For Pt2SnBi (P-6m2), the density depends on the share of Pt replaced by Au. The aim is to find the setting that gives 12.52 g/cm³ within a tolerance of 0.08 g/cm³, and PBE calculations in VASP are used for this. It is assumed that runs are possible at 0, 25, 50, 75 and 100 % and at no other settings.

The first run, at 75 %, gives 12.18 g/cm³. A value below the target is obtained, and a second point is needed to see the trend. At 100 %, the result is 11.85 g/cm³. A straight line through the last two runs reaches the target at about 49 %. The nearest available setting is 50 %, which gives 12.52 g/cm³. This is within the tolerance, and the search is ended.